FeNi2Pt (P-6m2): locating a target density of states near the Fermi level as a function of strain along [1-100] under uniaxial stress

The strain along [1-100] under uniaxial stress at which the density of states near the Fermi level of FeNi2Pt (P-6m2) reaches 1.087 states/eV per atom, within 0.004 states/eV per atom, is determined from PBE calculations performed with Quantum ESPRESSO 7.5. Runs could be performed at -2.4, -1.2, 0, +1.2 and +2.4 % only.

The search is started at 0 %, where 1.059 states/eV per atom is obtained.

Being too low, this value is followed by a second run at +1.2 %, which is needed to determine the direction of change and gives 1.085 states/eV per atom.

With this value, the target of 1.087 states/eV per atom is reached within the tolerance after two runs, and the search was stopped.